**The share of S replaced by Te at which Ta2PdSe3S3 (single layer) reaches a target mean nearest-neighbour distance**

At which share of S replaced by Te does the mean nearest-neighbour distance of Ta2PdSe3S3 (single layer) come to 2.47 Å, within 0.01 Å? We determine this with PBE in Quantum ESPRESSO. The available settings are 0, 33.3, 66.7 and 100 %, and no others.

At 100 %, the first run yields 2.61 Å. A first result above the target at the outermost setting leaves only one direction open. The search therefore turns to 33.3 % and finds 2.51 Å. A straight line through the two latest results crosses the target near 7 %. We therefore calculate at 0 %, the nearest setting, and get 2.47 Å. This is close enough to the target of 2.47 Å, which ends the search after three runs.